Using PBEsol in VASP 6.6.1, we determine the biaxial strain in the (010) plane at which Cr2MoSi6 (C222) attains a volume per atom of 12.17 Å³, to within 0.02 Å³. We compute this quantity only at -0.5, 0, +0.5 and +1 %.

We start at +1 % and obtain 12.40 Å³. With the current value too high, we turn to 0 %, because stretching a crystal usually gives it more volume. This run yields 12.21 Å³.

Since the step points in the right direction but is too small, the next run is at -0.5 %. It yields 12.11 Å³. Neither -0.5 % nor 0 % yields a result within the tolerance, although the target of 12.17 Å³ lies between them. We report 0 % as the closest, with 12.21 Å³, and a straight line through both results meets the target at about -0.20 %.